We have 11 crystals that contain platinum and want one whose density is 13.168 g/cm³, give or take 0.300 g/cm³. We calculate the density for one candidate after another with WC in GPAW. The table gives the mean atomic mass of each candidate, which we know from the start:

```
candidate    structure  mean atomic mass (u)
Cu3Pt2           P-3m1                 116.2
K2PtSi2          P-3m1                  65.9
YPt2       cubic Laves                 159.7
Cu2Pt        CdI2 type                 107.4
TaAl2Pt         I4/mmm                 107.5
PtRh            P4/nmm                 149.0
Cu3Pt       Cu3Au type                  96.4
FePt            P4/mmm                 125.5
Al2PtIr         P4/mmm                 110.3
GaPt2Re        Heusler                 161.5
SrPtAs        P6_3/mmc                 119.2
```

Here the mean atomic mass helps us. For crystals that contain platinum, earlier results show that a higher mean atomic mass mostly means a higher density, so we pick candidates accordingly. We try FePt first and find 15.361 g/cm³. That is too high, so we pick a crystal with a lower mean atomic mass: Al2PtIr, at 110.3 u, which gives 13.076 g/cm³. This crystal fits 13.168 g/cm³, and the search ends here after two runs.